The band gap of crystals that contain germanium and the search for a target value

We look among 10 crystals that contain germanium for a band gap of 1.70 eV within 0.07 eV, calculating one candidate after another with LDA in Quantum ESPRESSO. Structures: relaxed with PBE before these calculations.

Known mean atomic mass of each candidate:

```
candidate	mean atomic mass (u)
CoIrSiGe (P2_1)	88
Ge5Te3SeS (Cm)	86
ZrTiGe2O6 (Amm2)	38
MoGe (P2_13)	84
GeSn2Pb (P3m1)	129
Ti4GeC3 (P-43m)	38
CrCuGe2O6 (R3)	36
GeSn4C3 (P-43m)	73
Ge3N4 (P6_3/m)	39
Li2CdGeO4 (C222_1)	33
```

Among crystals that contain germanium, a higher mean atomic mass has mostly gone with a smaller band gap in earlier results, and the choice follows this.

1. The first run, for GeSn2Pb, gives 0.00 eV.
2. Below the target, so a lower mean atomic mass is needed: GeSn4C3, at 73 u, gives 0.00 eV.
3. Too low. Next is Li2CdGeO4, whose mean atomic mass is lower (33 u). Result: 2.31 eV.
4. Linear estimate from the last two results: mean atomic mass about 44 u. Closest remaining: Ge3N4 at 39 u, result 1.70 eV.

So this crystal is the one sought.